At what biaxial strain in the (001) plane does the minimum direct gap of Ga3AlAs4 (Cm) come to 0.846 eV? A result within 0.004 eV is accepted, and each run is made with PBE in GPAW 26.7.0. All structures used here had been relaxed beforehand, with PBEsol. Calculations can be carried out at the following settings only: -1, -0.5, 0, +0.5 and +1 %.

At 0 %, the calculation yields 0.816 eV. This is too low, and from a single run the direction of the next step cannot be known. A second run is therefore made at +1 %, giving 0.665 eV. A step in the opposite direction is required, and so -0.5 % is chosen. It yields 0.834 eV. The change was in the right direction but too small. A run at -1 %, further along, yields 0.843 eV. The result agrees with the target within the tolerance, so the search is stopped after four runs.